### Which biaxial strain in the (0001) plane gives MnGaPt (P6_3/mmc) the volume per atom we want?

Here the task is to tune the biaxial strain in the (0001) plane until the volume per atom of MnGaPt (P6_3/mmc) is 13.504 Å³, within 0.020 Å³. The runs are done with LDA in GPAW. Keep in mind that runs exist for -2.4, -1.6, -0.8 and 0 % only.

At 0 %, the first calculation gives 13.754 Å³. So far the value is too high. Since stretching a crystal usually gives it more volume, the next run uses -1.6 %, which gives 13.493 Å³. That meets the target of 13.504 Å³ within the tolerance, and the search ends.